Density of Si3Ge3Sn2 (Cm) as a function of strain along [100] under uniaxial stress

The aim was to find the strain along [100] under uniaxial stress that brings the density of Si3Ge3Sn2 (Cm) to 4.58 g/cm³, within 0.01 g/cm³. I calculated it with PET-MAD-S 1.6 in UPET. The answer has to come from runs at -2.4, -1.2, 0, +1.2 and +2.4 %, as I cannot run at any other setting.

At +1.2 %, the first run gives 4.52 g/cm³. So far the value is too low. Since stretching a crystal usually lowers its density, I moved to −1.2 %, which gives 4.58 g/cm³. With this result the search is finished, after two runs in total.